# A search over thickness of a film with (010) faces for a target mean nearest-neighbour distance of HgP4 (P2_1/c)

We want to find the thickness of a film with (010) faces at which the mean nearest-neighbour distance of HgP4 (P2_1/c) reaches 2.2581 Å, within 0.0005 Å. To answer this, we run calculations with r2SCAN in the unnamed plane-wave code. The calculations are possible at 7.8, 10.4, 13 and 15.6 Å and at no other setting.

We start at 10.4 Å and obtain 2.2601 Å.

This is too high, and one run does not show which way to move, so we make a second run at 15.6 Å. It gives 2.2560 Å.

Since the results at 10.4 Å and 15.6 Å bracket the target, we choose 13 Å, which lies between them, and obtain 2.2583 Å.

This meets the target of 2.2581 Å within the tolerance, and the search finishes after three runs.